Finding the thickness of a film with (001) faces that gives TiB (Pnma) a target density of states near the Fermi level

At which thickness of a film with (001) faces does the density of states near the Fermi level of TiB (Pnma) reach 0.619 states/eV per atom, within 0.007 states/eV per atom? You answer this with r2SCAN calculations in GPAW. You start from structures that were already relaxed with PBEsol. For this task, you pick your runs from 4.5, 6.8, 9.1 and 11.3 Å and from nothing else.

Run one uses 11.3 Å and returns 0.601 states/eV per atom. Since the first run sits at an end of the available range and falls short of the target, the search continues on the one side that is left. The next run uses 9.1 Å and gives 0.619 states/eV per atom. That meets the target within the tolerance. The search ends here, after two runs.